### The biaxial strain in the (0001) plane at which NiAs (NiAs type) reaches a chosen density

We look for the biaxial strain in the (0001) plane that brings the density of NiAs (NiAs type) to 7.74 g/cm³, allowing a deviation of 0.01 g/cm³. The runs are SevenNet-0 calculations carried out in SevenNet. Here the available settings are -2.4, -1.6, -0.8 and 0 %, and results exist for no others.

At 0 %, the first run gives a value of 7.68 g/cm³. The result up to now is too low. It is known that stretching a crystal usually lowers its density, so the setting should be changed in that sense, and we therefore try -1.6 %, obtaining 7.79 g/cm³. A linear estimate based on the last two runs gives about -0.87 %. The nearest possible setting, -0.8 %, yields 7.74 g/cm³. This is within the tolerance, so the search ends here after three runs.